We look for the biaxial strain in the (0001) plane that brings the strain normal to the plane of NaNbO3 (R3m) to -0.6 % (tolerance 0.1 %), using SevenNet-0 in SevenNet. Runs are possible only at -1.5, -0.75, +0.75 and +1.5 %.

The first try uses -1.5 % and yields 1.4 %. With the value too high, the search turns to -0.75 %, because a crystal that is stretched in a plane usually gets thinner across it. The run gives 0.7 %.

By a straight line through the two latest runs, the target falls at about +0.64 %. The closest setting, +0.75 %, yields -0.6 %. This lies within the tolerance, so the search ends after three runs.

All runs described above appear here in the order of their execution.

| strain (%) | normal strain (%) |
|---|---|
| -1.5 | 1.4 |
| -0.75 | 0.7 |
| 0.75 | -0.6 |